**Searching crystals of space group C2/m for a wanted minimum direct gap**

The goal here is to find, among 10 crystals of space group C2/m, one with a minimum direct gap of 1.464 eV, within 0.100 eV. Candidates were calculated one after another with GLLB-SC in GPAW. Be aware that the structures were not relaxed with the same method. The relaxation was done earlier with PBE. Below are the candidates with their mean atomic mass, a property known in advance.

| candidate | mean atomic mass (u) |
|---|---|
| ZrHfTi2O8 | 41 |
| Sc2InN3 | 41 |
| Ti3SiO8 | 25 |
| Si2Ge | 43 |
| Al2Se3 | 58 |
| Al2O3 | 20 |
| Al2S3 | 30 |
| Sc3AlIn2N6 | 40 |
| Mg6ZnSnSe8 | 60 |
| ZnPtSe2 | 105 |

Within crystals of space group C2/m, the mean atomic mass and the minimum direct gap have mostly moved in opposite directions in earlier results: a higher mean atomic mass, a smaller minimum direct gap. That helps decide where to look.

First in line is Sc3AlIn2N6. Its minimum direct gap is 3.720 eV. Too high, so we looked for a higher mean atomic mass. The choice is Mg6ZnSnSe8, whose mean atomic mass is 60 u, and the result is 1.975 eV. That is too high, so a crystal with a higher mean atomic mass comes next: ZnPtSe2, with a mean atomic mass of 105 u. It gives 1.427 eV. The search is finished: this is the crystal that was sought, found after three runs.